Searching point defects in crystals that contain sulfur for a given change in volume per atom

I have 8 point defects in crystals that contain sulfur to choose from and want one with a change in volume per atom of 2.17 %, within 0.20 %. The change in volume per atom is calculated with N12 in VASP, candidate by candidate. I start from the distance to the site's neighbours of each candidate, known from earlier calculations:

```
candidate	crystal structure	defect	mean distance to neighbours (Å)
CuInS2	P-4m2	As-doped, cell of 32 atoms	2.441
SnS2	Fd-3m	Te-doped, cell of 48 atoms	2.840
Cu2HgGeS4	I-42m	Ag-doped, cell of 32 atoms	2.496
ZnCd5Se2S4	Cm	Br-doped, cell of 24 atoms	2.838
AlCu2BS4	I-4	Sn-doped, cell of 32 atoms	2.528
Ag3PS4	Pmn2_1	Se-doped, cell of 32 atoms	2.203
CdS	zinc blende	Pb-doped, cell of 32 atoms	2.782
Cu2GeSe2S	Cmc2_1	N-doped, cell of 36 atoms	1.946
```

Within point defects in crystals that contain sulfur, the earlier data show that a larger distance to the site's neighbours usually means a larger change in volume per atom. This guides which crystal I look at next.

First I calculate N-doped Cu2GeSe2S, which gives -2.99 %. The result lies below the target. Next I take Pb-doped CdS, with a larger distance to the site's neighbours of 2.782 Å, and obtain 2.19 %. So this is the crystal the search was after, and I stop here.